### Matching a prescribed Young's modulus within a set of crystals of space group Pmmm

We seek, among 11 crystals of space group Pmmm, a crystal whose Young's modulus equals 223 GPa to within 5 GPa. Each candidate is computed in turn with MACE-MPA-0 in MACE 0.3.16.

The table below lists the volume per atom of each candidate, known from earlier calculations.

| candidate | volume per atom (Å³) |
|---|---|
| CoIrRuW | 13.639 |
| Lu2CoPtC2 | 15.230 |
| Ni3Pd2Pt3 | 13.934 |
| BaSrTiNbO6 | 13.365 |
| HfGeSn2O8 | 11.973 |
| HfSiGeSnO8 | 10.889 |
| ZrTiSi2 | 16.550 |
| YSc2InN4 | 12.696 |
| MnFeNiPd | 13.162 |
| Mn2Fe3Ni7 | 11.475 |
| CrFeNi2 | 11.362 |

Within crystals of space group Pmmm, previous results link a larger volume per atom mostly to a lower Young's modulus. The next candidate is chosen with this in mind.

For Ni3Pd2Pt3, the first candidate, the calculated Young's modulus is 193 GPa. Next is BaSrTiNbO6, whose volume per atom of 13.365 Å³ is smaller. Its result is 221 GPa. The result matches the target of 223 GPa, so this crystal is the one sought.